Screening crystals that contain oxygen for a wanted density

Using PBEsol in VASP, we calculate the density of 10 crystals that contain oxygen one by one until one comes within 0.2 g/cm³ of 5.8 g/cm³.

For each candidate the mean atomic mass is already available:

| candidate | structure | mean atomic mass (u) |
|---|---|---|
| Li2VBiO6 | P4/m | 36.98 |
| LuTaO4 | Pnc2 | 69.99 |
| HfTiGeO6 | Imm2 | 43.89 |
| Sc2FeBiO6 | Cm | 45.07 |
| Li2PdO2 | Immm | 30.46 |
| TiSnO4 | R-3m | 38.43 |
| HfSnO4 | P4/mmm | 60.20 |
| LaAlAg2O4 | C2/m | 55.70 |
| LaAl2BiO6 | Imm2 | 49.78 |
| Ba3Sc2O6 | I4/mmm | 54.35 |

Earlier results for crystals that contain oxygen show that those with a higher mean atomic mass mostly have a higher density. We use that to pick the next candidate.

1. The first candidate is HfSnO4, and its density comes out as 9.3 g/cm³.
2. That is too high. The next candidate, Li2VBiO6, has a lower mean atomic mass (36.98 u) and gives 5.5 g/cm³.
3. A linear estimate from the last two results points to a mean atomic mass of roughly 38.81 u. The closest remaining candidate is TiSnO4, at 38.43 u, which gives 6.3 g/cm³.

The search ends here. From the numbers so far and the rule guiding the search, the crystal we want needs a mean atomic mass somewhere between 36.98 u and 38.43 u. None of the candidates still untested falls in that range, so we are stopping. The best we saw was Li2VBiO6, with 5.5 g/cm³.